## On the pressure required for a given lattice parameter b of TiNb4N5 (C2/m)

The aim is to find the pressure at which the lattice parameter b of TiNb4N5 (C2/m) equals 3.02 Å, within a tolerance of 0.01 Å. The calculations use PBEsol in VASP. The set of settings at which calculations were possible is limited to 0, 3, 6 and 12 GPa.

At 0 GPa, the initial run yields 3.06 Å.

The search has so far produced a value that is too high. As pressure usually shortens the lattice parameters, the next run is made at 6 GPa, which returns 3.04 Å.

A straight line through the last two results reaches the target at about 12.0 GPa. The nearest available setting is 12 GPa, which gives 3.02 Å.

This value meets the target of 3.02 Å within the tolerance, so no further runs are required.

A summary of all runs, in the sequence in which they were made, is provided below.

```
pressure (GPa),b (Å)
0,3.06
6,3.04
12,3.02
```